To see where the maximum zone-centre phonon frequency without LO shift of YAlN2 (P3m1) comes to 738.7 cm⁻¹ within 2.0 cm⁻¹, I varied the pressure and calculated each case with PBEsol in VASP. Of all the settings, only 0, 1.5, 3 and 6 GPa are open to me for runs.

My first run, at 0 GPa, gave 705.2 cm⁻¹. The value from my first run was too low, and that run had used the last setting available in that direction. That left one side only, so I tried 3 GPa and got 721.7 cm⁻¹. Following a straight line through the last two results, I expected the target near 6.1 GPa. So I tried 6 GPa, the nearest setting, and got 737.9 cm⁻¹. This meets the target of 738.7 cm⁻¹ within the tolerance, and I ended the search after three runs.